Among 8 films with (11-20) faces that contain iridium, which one has a density of states near the Fermi level of 1.223 states/eV per atom, within 0.040 states/eV per atom? PBEsol calculations in VASP 6.6.1 are run for one candidate at a time. Mean nearest-neighbour distance for each candidate, from earlier calculations:

\begin{tabular}{lrrr}
\hline
candidate & crystal structure & film & mean nearest-neighbour distance (Å) \\
\hline
PtIr(11-20) & R-3m & 6.9 Å & 2.6219 \\
IrRuSi4(11-20) & R-3m & 3.8 Å & 2.3476 \\
IrRu(11-20) & R-3m & 4.0 Å & 2.5132 \\
NiPd2IrSi2(11-20) & P3m1 & 5.9 Å & 2.3468 \\
PdIr(11-20) & R-3m & 5.4 Å & 2.5541 \\
CoIrSi4(11-20) & R-3m & 7.7 Å & 2.2993 \\
Al3Ir(11-20) & R-3m & 7.2 Å & 2.5688 \\
CuIr(11-20) & R-3m & 8.0 Å & 2.5461 \\
\hline
\end{tabular}

Earlier results for films with (11-20) faces that contain iridium show that a larger mean nearest-neighbour distance mostly goes with a higher density of states near the Fermi level. This guides the choice.

Starting with IrRu(11-20) gives a density of states near the Fermi level of 1.135 states/eV per atom.

That is too low. So the next candidate has a larger mean nearest-neighbour distance: CuIr(11-20), with 2.5461 Å. It gives 1.224 states/eV per atom.

That matches 1.223 states/eV per atom. Search done after two runs.